At which share of In replaced by Al does the shear modulus of InP (zinc blende) come to 35.1 GPa, within 0.8 GPa? I used PBE calculations in VASP to find out. Only the settings 0, 25, 50, 75 and 100 % are open to calculation here.

My first run was at 50 %, and the result is 38.3 GPa. This is above the target. To learn which way to go, I made a second run at 75 % and obtained 42.4 GPa. Drawing a straight line through the last two points puts the target at about 30 %. At 25 %, the closest available setting, the result is 34.5 GPa. That result lies close enough to the target of 35.1 GPa, and the search stops after three runs.